We look for the biaxial strain in the (0001) plane at which Na3P (P6_3/mmc) has an in-plane stress of -1.60 GPa, within 0.10 GPa. The runs use PBEsol in VASP. The calculations are restricted to the settings -2, -1, +1 and +2 %.

First run: +2 %, result 1.33 GPa.

The last result is too high, and more stretching needs more tensile stress. Accordingly, +1 % is tried next. It yields 0.70 GPa.

From the last two runs, a straight line puts the target near -2.7 %. Taking the closest setting, -2 %, gives -1.61 GPa.

The result lies within the tolerance, and the search stops here, after three runs.

The runs described above are listed below in the order in which they were made.

| strain (%) | in-plane stress (GPa) |
|---|---|
| 2 | 1.33 |
| 1 | 0.70 |
| -2 | -1.61 |